## Finding the thickness of a hydrogen-capped film with (110) faces that gives SiC (zinc blende) a chosen electron affinity

The aim is to find the thickness of a hydrogen-capped film with (110) faces at which SiC (zinc blende) has an electron affinity of 3.05 eV, within 0.03 eV. The runs use PBE in Quantum ESPRESSO 7.5. The possible settings are 6.2, 9.3, 12.4 and 15.5 Å. Values between them were not calculated.

The search starts at 6.2 Å. This gives 2.70 eV.

A result that is too low at an extreme setting leaves settings on one side only. The search therefore continued with 12.4 Å. This run gave 3.24 eV.

The results at 6.2 Å and 12.4 Å lie on either side of the target. So 9.3 Å is tried next. It gives 3.06 eV.

The value is within the tolerance of the target, so the search stopped.

The table below lists all runs described above, in the order in which they were made.

```
thickness (Å)  electron affinity (eV)
6.2                              2.70
12.4                             3.24
9.3                              3.06
```